Calculations with PBEsol in SIESTA are used to find the share of Ba replaced by Sr that brings the density of Ba3Zr2SnO9 (Cmmm) to 6.5 g/cm³, within 0.1 g/cm³. Calculations are available only at the following settings: 0, 33.3, 66.7 and 100 %.

The search begins at 33.3 %, with a result of 6.2 g/cm³. The result lies below the target, and one run cannot show which way to move. The run at 100 % gives 5.6 g/cm³.

Going the other way, the run at 0 % gives 6.5 g/cm³. With this value inside the tolerance, the search is complete after three runs.